Which of these 10 crystals that contain fluorine has a band gap of 5.05 eV, within 0.20 eV? To find out, I calculate the band gap for one candidate at a time with mBJ in VASP. Before these calculations, the structures had been relaxed with PBEsol.

Here are the candidates with their mean atomic masses, which are known in advance:

```
candidate   structure  mean atomic mass (u)
Na2MnF4        I4/mmm                  25.3
CsBe2BO3F2        R32                  27.5
Ca2Mg2OF6        Pmmn                  23.5
MgZnF4         I4_1md                  27.6
Ba2Na2H3F3      P-4m2                  38.1
Ca4OF6       P4_2/nmc                  26.4
Y3CF5           P-62m                  41.5
ZnCoF4           Cmmm                  33.4
Cs2NaFeF6       Fm-3m                  45.9
ZnF2           rutile                  34.5
```

The choice was guided by earlier results for crystals that contain fluorine, where those with a higher mean atomic mass mostly had a smaller band gap. I started with Ca4OF6, which gave 8.14 eV. Too high, so the search moved to a higher mean atomic mass. The next candidate, Ba2Na2H3F3 with 38.1 u, gave 5.10 eV. That matches the target of 5.05 eV within the tolerance, so this is the crystal I was looking for. It took two runs to find it.